Which of the crystals that contain zinc has the elastic constant C11 I want?

The task: find among 14 crystals that contain zinc one whose elastic constant C11 is 121 GPa, within 8 GPa. I worked through the candidates one at a time with MACE-MPA-0 in MACE. I started from earlier calculations, which provide the volume per atom of every candidate, as listed below.

| candidate | structure | volume per atom (Å³) |
|---|---|---|
| ZnPbTe2 | R-3m | 29.193 |
| ScZn5 | P6/mmm | 15.962 |
| Hf2ZnSi | P4/mmm | 17.590 |
| NbZn3 | Cu3Au type | 15.346 |
| ZrZn2In | P4/mmm | 18.446 |
| Mg2Zn3CdS6 | P3m1 | 22.180 |
| ZnCd5Se4S2 | R3 | 27.707 |
| CaZn5CdFe5 | P3m1 | 15.767 |
| Zn5HgSe3S3 | P3m1 | 23.075 |
| Mg2ZnHgTe4 | I-42m | 34.050 |
| V2ZnSe4 | spinel | 21.490 |
| ZnS | P6_3mc | 20.236 |
| CaZnCdS3 | P3m1 | 25.933 |
| V4ZnC3 | P6_3/mmc | 10.528 |

In earlier results for crystals that contain zinc, a larger volume per atom is mostly paired with a lower elastic constant C11. I used that pattern to decide which candidate to try.

I began with ZrZn2In and got 163 GPa.

The result is above the target, so I picked Mg2Zn3CdS6, whose volume per atom is larger at 22.180 Å³. It gives 92 GPa.

By a straight line through the last two points, the target should lie at a volume per atom near 20.655 Å³. I chose ZnS (20.236 Å³) and got 115 GPa.

This is the crystal I was looking for, and the search ends after three runs.